### Which biaxial strain in the (001) plane puts the volume per atom of ZnAl2SnN4 (Pm) where we want it

The question is at which biaxial strain in the (001) plane the volume per atom of ZnAl2SnN4 (Pm) reaches 12.06 Å³, within 0.02 Å³. I answered it with PBEsol calculations in GPAW. For this one, runs can be done at -1, 0, +1 and +2 % and nowhere in between.

Starting at 0 %, the run gives 11.92 Å³. The value so far is too low. Since stretching a crystal usually gives it more volume, the next setting to try is +2 %, and that gives 12.22 Å³.

The linear estimate through the last two runs is about +0.9 %. Running the nearest setting, +1 %, gives 12.07 Å³. The result is within the tolerance around the target, which ends the search after three runs.